# Finding the pressure that gives WTeO6 (P4/mmm) a desired minimum direct gap

This section seeks the pressure at which WTeO6 (P4/mmm) attains a minimum direct gap of 1.493 eV, to within 0.060 eV, using r2SCAN as implemented in the unnamed code. Calculations are available only at 0, 5, 10 and 15 GPa, so the answer can be given only in terms of these settings.

A first calculation at 15 GPa gives a value of 2.170 eV. The opening run used a setting at the limit of the range, and its value turned out to be too high. This left only one side of the range open, so the search moved on to 10 GPa, where the value was 1.993 eV. The last two runs, joined by a straight line, suggest that the target lies at about −4.1 GPa. The next run therefore uses 0 GPa, the nearest setting available, and gives 1.368 eV. With the target lying between the values found at 0 GPa and 10 GPa, the search continues at 5 GPa, between these two settings, where the result is 1.693 eV. The search ends without a setting that meets the tolerance. The target of 1.493 eV lies between the results at the neighbouring settings 0 GPa and 5 GPa, yet neither comes close enough, the nearer being 0 GPa with 1.368 eV. A straight line between the two results would reach the target at about 1.9 GPa.